This search asks at which share of As replaced by P GaInAs2 (R3m) reaches a lattice parameter a of 7.041 Å, within 0.010 Å. MACE with MACE-MPA-0 supplies the values. The available runs use 0, 16.7, 66.7, 83.3 and 100 %, and nothing lies in between.

We start at 0 % and obtain 7.332 Å. The search starts at the end of the available range, but the value there is too high. As a result, every remaining candidate lies on one side, and 16.7 % comes next. It yields 7.272 Å.

A linear estimate gives about 81 %. Since 83.3 % is the nearest available setting, we run it and get 7.084 Å. A straight line through the last two runs reaches the target at about 99 %. The nearest available setting is 100 %, and it gives 7.043 Å. The result falls within the tolerance, which completes the search.

The next table sums up the runs in the order in which the text describes them.

| share replaced (%) | a (Å) |
|---|---|
| 0 | 7.332 |
| 16.7 | 7.272 |
| 83.3 | 7.084 |
| 100 | 7.043 |